Search for the biaxial strain in the (001) plane that brings the volume per atom of CsSrBr3 (Pnma) to 42.85 Å³, within 0.07 Å³. The values are calculated with SevenNet-0 in SevenNet 0.13.0. Runs can be made only at 0, +1, +2 and +3 %. Settings in between cannot be run.

Start at +3 %. Result: 43.41 Å³. Because stretching a crystal usually gives it more volume and the current value is too high, the next setting to try is +2 %. This yields 43.06 Å³. Draw a straight line through the last two results. It meets the target at roughly +1.4 %. Next run: +1 %, giving 42.72 Å³. No setting meets the tolerance. +1 % and +2 % are neighbouring settings. The target 42.85 Å³ lies between their results, but neither result is close enough. The closer one is +1 %, with 42.72 Å³. A straight line between the two results reaches the target at about +1.4 %.